Find the strain along [111] under uniaxial stress for which the density of WMo (CsCl type) equals 15.40 g/cm³, within 0.01 g/cm³. The calculations use LDA and run in GPAW. The allowed settings are -4.5, -3, -1.5 and 0 %. We cannot run a calculation at any other setting.

The first run is at 0 %. It gives 15.31 g/cm³.

The value so far is too low. We know that stretching a crystal usually lowers its density. So the next setting is −1.5 %, on the side this points to. It gives 15.39 g/cm³. This meets the target of 15.40 g/cm³ within the tolerance. The search took two runs.